Target density: a search among crystals of space group P6/mmm

Candidates: 10 crystals of space group P6/mmm. Wanted: a density of 9.61 g/cm³, tolerance 0.30 g/cm³. The density is computed candidate by candidate with r2SCAN in GPAW.

Known mean atomic mass of each candidate:

| candidate | mean atomic mass (u) |
|---|---|
| BaLi2 | 50.40 |
| LiCu2 | 44.68 |
| LaAg2 | 118.22 |
| LiAg2 | 74.23 |
| ZnSb | 93.57 |
| TlBi2 | 207.45 |
| MoP2 | 52.63 |
| LiAu2 | 133.63 |
| MoB2 | 39.19 |
| SrSi2 | 47.93 |

Guide for this search: among crystals of space group P6/mmm, those with a higher mean atomic mass mostly have a higher density. This comes from earlier results. The first candidate is SrSi2. Its density comes out as 3.48 g/cm³. Too low. So the next pick has a higher mean atomic mass. LiAu2, with 133.63 u, gives 12.50 g/cm³. Drawing a straight line through the last two results gives a mean atomic mass of about 106.17 u. LaAg2, at 118.22 u, is the nearest candidate left. Its result is 7.92 g/cm³. End of search. The mean atomic mass of the wanted crystal should be between 118.22 u and 133.63 u. That estimate rests on the results and on the search rule. No untried candidate falls in this range. The closest result came from LaAg2: 7.92 g/cm³. Total: three runs.